The aim is to identify the pressure for which AgHF2 (R-3m) exhibits a minimum direct gap of 1.74 eV within 0.02 eV. The calculations employ PBE+SOC as implemented in GPAW 26.7.0. Prior to these calculations, all structures had been relaxed using PBEsol. Calculations could be carried out only at 0, 4, 8 and 12 GPa.

A first calculation is made at 0 GPa, giving 1.42 eV.
A result that is too low at the outermost setting leaves only one direction open. The subsequent run therefore used 8 GPa, for which the value was 1.69 eV.
The direction was right but the step too small. A run at 12 GPa, further along, gives 1.73 eV.
The value thus meets the target of 1.74 eV within the stated tolerance, and the search ends here after three runs.